This search looks for the pressure at which the density of CdPbTeSe (Amm2) equals 8.26 g/cm³, with a tolerance of 0.06 g/cm³. The calculations are done with PBEsol in VASP. Results can be obtained at 0, 2, 4 and 8 GPa, but not at intermediate settings.

Run one is made at 0 GPa and gives 7.62 g/cm³. The current result is too low, and pressure raises the density. This points to 2 GPa as the next setting. The run there gives 7.96 g/cm³. A straight line through the last two runs reaches the target at about 3.8 GPa. The nearest available setting is 4 GPa, which gives 8.25 g/cm³. The target was 8.26 g/cm³. This result is within the tolerance, so no further run is needed.